For ZnS (wurtzite), the uniaxial strain along x is varied until the energy above the undeformed crystal comes to 7.3 meV/atom within 0.3 meV/atom. Method: PBEsol, program: the unnamed code. Runs are possible only at the following settings: -3, -2.4, -1.8, -1.2 and -0.6 %.

At -0.6 %, 0.3 meV/atom is obtained. The value so far is too low. Since the energy rises as the crystal is deformed further, the next setting was taken on the side this indicates: -1.8 %, which gave 2.5 meV/atom.

Further in the same direction, at -2.4 %, a value of 4.5 meV/atom is found. The last step went the right way but not far enough, so -3 % is tried next. It gives 7.1 meV/atom. The result lies within the tolerance of the target, so the search was ended after four runs.